Screening films with (110) faces that contain molybdenum by surface energy

Which of 9 films with (110) faces that contain molybdenum has a surface energy of 3.10 J/m², within 0.08 J/m²? The surface energy is calculated with PET-OMAD-S in UPET, one candidate at a time.

From earlier calculations, the candidates have the following mean nearest-neighbour distances:

<table>
<tr><th>candidate</th><th>crystal structure</th><th>film</th><th>mean nearest-neighbour distance (Å)</th></tr>
<tr><td>MoSiGe(110)</td><td>I4mm</td><td>4.6 Å</td><td>2.522</td></tr>
<tr><td>NbMo(110)</td><td>CsCl type</td><td>11.3 Å</td><td>2.709</td></tr>
<tr><td>TaWMo2(110)</td><td>Heusler</td><td>9.1 Å</td><td>2.662</td></tr>
<tr><td>IrMoO5(110)</td><td>Amm2</td><td>6.8 Å</td><td>1.794</td></tr>
<tr><td>Ta5W4Mo(110)</td><td>P4/mmm</td><td>9.1 Å</td><td>2.717</td></tr>
<tr><td>MoB4(110)</td><td>Immm</td><td>15.2 Å</td><td>1.853</td></tr>
<tr><td>ZnMoO4(110)</td><td>P2/c</td><td>3.6 Å</td><td>1.789</td></tr>
<tr><td>W3Mo2(110)</td><td>C2/m</td><td>12.6 Å</td><td>2.635</td></tr>
<tr><td>TiMoSi4(110)</td><td>F222</td><td>6.1 Å</td><td>2.433</td></tr>
</table>

The choice of candidate rests on a trend from earlier results for films with (110) faces that contain molybdenum. Those with a larger mean nearest-neighbour distance mostly show a higher surface energy.

For the first candidate, ZnMoO4(110), the result is 0.61 J/m². The result is too low. With a larger mean nearest-neighbour distance of 2.717 Å, Ta5W4Mo(110) is next and gives 3.05 J/m². That meets the tolerance. The search ends here after two runs.